Screening crystals of four elements by effective electron mass

We search 10 crystals of four elements for an effective electron mass of 0.673 mₑ within 0.070 mₑ, calculating each candidate separately with HSE06 in the unnamed code. Before these calculations, we relax all crystal structures with PBEsol.

The table below shows the band gap of each candidate, as found in earlier calculations.

| candidate | structure | band gap (eV) |
|---|---|---|
| Cd2Si2Sb3P | C2 | 1.12 |
| Sr4SnPbO8 | C2/m | 3.43 |
| GdY3Sc4O12 | Pm | 6.32 |
| GdLu4Y3O12 | Pm | 6.15 |
| Cd2Sn2Sb3P | C2 | 0.34 |
| Tl2HgSiTe4 | I-42m | 0.67 |
| Lu2MgHfO6 | R3 | 6.34 |
| GdY3Ga4O12 | Pm | 5.77 |
| MgSc2HfO6 | R3 | 6.41 |
| MgHfAl2O6 | R3 | 6.94 |

The search draws on a trend from earlier results: crystals of four elements with a larger band gap mostly have a larger effective electron mass.

First, we calculate Tl2HgSiTe4 and obtain 0.161 mₑ.

Too low, so we choose Sr4SnPbO8, whose band gap is larger at 3.43 eV. Its result is 0.507 mₑ.

Since the value is too low, we move to a larger band gap and calculate GdLu4Y3O12 (6.15 eV), which yields 0.454 mₑ.

With GdLu4Y3O12, the value moves away from the target, which shows that the band gap is not the only factor at work. To raise the value, the next candidate is MgHfAl2O6, with a larger band gap of 6.94 eV. It gives 0.653 mₑ.

This crystal reaches the target of 0.673 mₑ within the tolerance, and the search stops.